Calculations with MACE-MPA-0+D3(BJ) in MACE were used to find at which biaxial strain in the (001) plane the volume per atom of Al2CuAgSe4 (I-4) came to 22.71 Å³, within 0.02 Å³. The runs were restricted to the following settings: -2, -1, 0, +1 and +2 %.

At 0 %, the starting point, the result was 22.83 Å³. The result up to this point was too high. Because stretching a crystal usually gives it more volume, the setting was changed to −2 %. This gave 22.56 Å³. From the last two runs, a linear estimate placed the target at roughly −0.9 %. The nearest setting available was −1 %, which gave 22.71 Å³. This lay within the tolerance, and no further settings were tried.